The question is which strain along [100] under uniaxial stress brings the transverse strain of Ti2RuMo2 (I4/mmm) to -0.28 %, within 0.05 %. Calculations with r2SCAN in VASP answer it. The set of possible settings is limited to -2.4, -1.2, +1.2 and +2.4 %.

At +2.4 %, the first result is -0.51 %.

The value so far is too low. It is known that a crystal that is stretched in one direction usually shrinks across it. This points to +1.2 %. The run there gave -0.26 %. This is close enough to -0.28 %. The search is complete.